Adjusting the pressure to reach a required entropy at 298 K of PdO (P4_2/mmc)

The question is at which pressure the entropy at 298 K of PdO (P4_2/mmc) reaches 19.7 J/(K·mol of atoms), within 0.1 J/(K·mol of atoms). This is answered by calculations with PBEsol in VASP. Calculations can be carried out at 0, 5, 10 and 15 GPa only.

Starting at 10 GPa, the result is 19.3 J/(K·mol of atoms). Because the value lies below the target and the direction is unknown after one run, a run at 15 GPa followed. It gives 19.0 J/(K·mol of atoms). A linear estimate from the last two runs puts the target at about 3.3 GPa. The closest setting available, 5 GPa, was used and gives 19.7 J/(K·mol of atoms). The result is close enough to the target of 19.7 J/(K·mol of atoms), and three runs were needed in total.